The question here is which strain along [001] under uniaxial stress brings the band gap of Mg2AsP7 (P1) to 0.192 eV within 0.004 eV. It is answered with PBEsol calculations in GPAW. The choice is limited to -3, -2, -1 and 0 %, because runs were possible only at these settings.

At 0 %, the first calculation gives 0.247 eV. With the first run at the limit of the range and its value too high, only the settings on the far side were left to try. −2 % came next and gave 0.190 eV. This meets the target within the tolerance, which ended the search.